We want to find the biaxial strain in the (110) plane at which Ir (fcc) has a density of states near the Fermi level of 1.02 states/eV per atom, give or take 0.01 states/eV per atom. To get there, we run PBEsol in FLEUR. The geometries come from an earlier relaxation with r2SCAN. The runs are limited to -3, -1.5, 0, +1.5 and +3 %, with nothing in between.

At +1.5 %, the result is 0.97 states/eV per atom. The value is below the target, but one run doesn't tell us which way to move. At 0 % we get 0.93 states/eV per atom. A straight line through the last two runs hits the target at about +3.4 %. The nearest setting we can use is +3 %, which gives 1.02 states/eV per atom. We can stop here. At +3 % the value is 1.02 states/eV per atom, which meets the target of 1.02 states/eV per atom, after three runs.

Here is the whole sequence of runs, first to last.

```
strain (%)  DOS within 0.2 eV of the Fermi level (states/eV per atom)
1.5                                                              0.97
0                                                                0.93
3                                                                1.02
```